This brief searches 11 crystals of three elements for one whose formation energy is -3.066 eV/atom, to within 0.100 eV/atom. Each candidate is calculated in turn with PBE+D3(BJ)-ATM, using the unnamed code. For each candidate, the mean nearest-neighbour distance is already available from earlier calculations.

| candidate | mean nearest-neighbour distance (Å) |
|---|---|
| ZrTiO4 (P4/mmm) | 2.1291 |
| ScInN2 (P4/mmm) | 2.2839 |
| ZrNbO4 (P4/mmm) | 2.1700 |
| GaPO4 (I-4) | 1.5981 |
| AlPO4 (I-4) | 1.5765 |
| BPO4 (I-4) | 1.4831 |
| NaLiTe2 (P3m1) | 2.9459 |
| ZrHfO4 (P4/mmm) | 2.1993 |
| NaLiSe2 (P3m1) | 2.6467 |
| NaLiS2 (P3m1) | 2.4386 |
| In2SeS (P-3m1) | 2.5990 |

Within crystals of three elements, those with a larger mean nearest-neighbour distance have mostly shown a higher formation energy in earlier results, and this guides the search.

First in line is NaLiTe2, with a calculated value of -0.668 eV/atom. The result lies above the target. The next candidate therefore has a smaller mean nearest-neighbour distance: ZrTiO4, at 2.1291 Å, which gives -3.076 eV/atom. This is the crystal that was sought, and no further candidates need to be checked.